To find the pressure at which the density of SrRuO3 (I4/mcm) comes to 6.436 g/cm³ (within 0.009 g/cm³), I ran SevenNet-l3i5 calculations in SevenNet. Runs were only possible at 0, 1.5, 3 and 4.5 GPa, so the answer is limited to those points.

The first run, at 0 GPa, gives 6.256 g/cm³. Given that pressure raises the density and that the result is too low, 3 GPa is next. That run returned 6.379 g/cm³.

Linearly, the last two runs point to about 4.4 GPa. I used 4.5 GPa, the nearest setting, and got 6.442 g/cm³. That matches 6.436 g/cm³ within tolerance, so the search is done.